**Screening of crystals of four elements with respect to Young's modulus**

For a set of 11 crystals of four elements, a candidate with a Young's modulus of 106.5 GPa, within 5.0 GPa, was sought. The calculations were performed with MACE and MACE-MPA-0, one candidate at a time. Values of the volume per atom are available from earlier calculations for all candidates and are collected in the following table.

\begin{tabular}{lrr}
\hline
candidate & structure & volume per atom (Å³) \\
\hline
AlIn3As3N & P3m1 & 24.078 \\
Al2NiAgRu & I4mm & 14.326 \\
Mg9Zn2CdO12 & C2/m & 10.073 \\
GaTlCu2S4 & I-42m & 20.953 \\
Ni4CuAgTe8 & F-43m & 23.735 \\
Zn2GaAgS4 & Ama2 & 21.313 \\
Al2InCu3O6 & C2/m & 11.549 \\
ZrHgB2O6 & R-3 & 11.858 \\
YScGa2O6 & R3 & 11.659 \\
Mg2Zn5CdO8 & P1 & 12.839 \\
CoPdRu2Si8 & P4mm & 14.723 \\
\hline
\end{tabular}

The choice of the next candidate was based on earlier results for crystals of four elements, according to which a larger volume per atom is mostly accompanied by a lower Young's modulus. A value of 175.3 GPa was obtained for the first candidate, YScGa2O6. This result is too high, so a crystal with a larger volume per atom was chosen next: GaTlCu2S4, whose volume per atom is 20.953 Å³. It gave 62.7 GPa. This result is too low, so a crystal with a smaller volume per atom was chosen next: Al2NiAgRu, whose volume per atom is 14.326 Å³. It gave 103.7 GPa. Agreement within the tolerance was thereby obtained, and the search among the crystals was ended after three runs.